The aim of this part of the work was to locate the pressure for which the lattice parameter a of LuYAl2O6 (I-42m) equals 5.189 Å within a tolerance of 0.009 Å. The calculations were carried out with PBE+SOC in the unnamed plane-wave code. Since runs are possible only at 0, 5, 10, 15 and 20 GPa, the answer is restricted to these values.

At 0 GPa, the initial run gives 5.236 Å. It is known that pressure usually shortens the lattice parameters. As the current result was too high, this pointed to 5 GPa as the next setting, and the run there gave 5.185 Å. This value lies within the tolerance, so the search was complete after two runs.